Finding the biaxial strain in the (100) plane that gives TiRuO4 (P-42_1m) a chosen volume per atom

Task: find the biaxial strain in the (100) plane that brings the volume per atom of TiRuO4 (P-42_1m) to 10.299 Å³. The result may deviate by 0.006 Å³. We compute with PBEsol in VASP 6.6.1. Only the following settings can be computed: -1, -0.5, 0, +0.5 and +1 %.

The first run is at +0.5 %. It gives 10.365 Å³. The value so far is too high. We know that stretching a crystal usually gives it more volume. The next setting is therefore 0 %. It gives 10.334 Å³. The linear estimate from the last two runs is about −0.56 %. We run the nearest setting, −0.5 %. The result is 10.303 Å³. The result is close enough to 10.299 Å³. No further run is needed.

Each run described above appears once in the next table. The rows follow the order of the calculations.

\begin{tabular}{lr}
\hline
strain (\%) & volume per atom (Å³) \\
\hline
0.5 & 10.365 \\
0 & 10.334 \\
-0.5 & 10.303 \\
\hline
\end{tabular}